**Finding a crystal with a chosen electronic permittivity among crystals that contain scandium**

Which of 14 crystals that contain scandium has an electronic permittivity of 4.577, within 0.200? To find out, I calculated the electronic permittivity for one candidate at a time. I used PBE in VASP 6.6.1. Earlier calculations provide the minimum direct gap of all candidates. These values are listed below.

| candidate | structure | minimum direct gap (eV) |
|---|---|---|
| YScGaN3 | P3m1 | 1.8 |
| YScIn2N4 | Pmm2 | 1.4 |
| ScAlO3 | R-3c | 3.9 |
| LaScBi2O6 | R3 | 3.1 |
| ScAl5N6 | R32 | 2.8 |
| LaScB2O6 | R-3 | 4.6 |
| ScHF2 | P4/mmm | 3.0 |
| ScAl3N4 | Pm-3m | 2.1 |
| Sc2AlInN4 | C2/m | 1.8 |
| Sc4InN5 | I4/m | 1.5 |
| Sc2O3 | P6/mmm | 1.8 |
| ScTaO4 | I4_1/a | 4.0 |
| ScGaBi2O6 | R3 | 3.2 |
| YScAl2O6 | R32 | 4.0 |

Among crystals that contain scandium, a larger minimum direct gap mostly goes with a lower electronic permittivity. This is known from earlier results. It helps us choose the next candidate.

The first crystal to be calculated is Sc4InN5. It gives 9.956.

This is too high. The next choice is ScAlO3, which has a larger minimum direct gap of 3.9 eV. Its result is 4.590.

The target of 4.577 is met within the tolerance. The search over crystals took two runs.